Goal: find the biaxial strain in the (001) plane that brings the mean nearest-neighbour distance of Mg3Zn3W2N8 (Pm) to 1.930 Å, give or take 0.001 Å. Method: PBEsol, code: VASP 6.6.1. Runs are possible only at -1.5, 0, +1.5 and +3 %.

We start at 0 % and get 1.938 Å. Our last value was too high, and since stretching a crystal usually moves its atoms apart, we know where to look next. The run at −1.5 % gives 1.930 Å. That is within the tolerance, so the search ends here.